Which of 10 crystals that contain zinc has a minimum direct gap of 4.69 eV, within 0.09 eV? We calculate the minimum direct gap one candidate at a time with r2SCAN in the unnamed code. For each candidate, the formation energy from earlier calculations is as follows.

\begin{tabular}{lr}
\hline
candidate & formation energy (eV/atom) \\
\hline
TiZn2GeO6 (R3) & -2.166 \\
Zn5CdTe6 (P31m) & -0.556 \\
MgZn2CdS4 (P3m1) & -1.094 \\
ZnCd2SeS2 (Imm2) & -0.844 \\
ZnAg2GeTe4 (I-4) & -0.221 \\
MgZn5O6 (P3m1) & -1.838 \\
ZnSnF6 (R-3) & -2.688 \\
ZnCd2Se2S (I-4m2) & -0.801 \\
Zn2SeO (P-4m2) & -1.106 \\
Mg2ZnCdO4 (P3m1) & -2.100 \\
\hline
\end{tabular}

Among crystals that contain zinc, a higher formation energy has mostly gone with a smaller minimum direct gap in earlier results. We use that to guide the choice.

Our first calculation is for ZnAg2GeTe4 and gives 0.41 eV.

That is too low, so a crystal with a lower formation energy is next: ZnSnF6, whose formation energy is -2.688 eV/atom. It gives 4.65 eV.

That fits the target of 4.69 eV, so this crystal is the answer.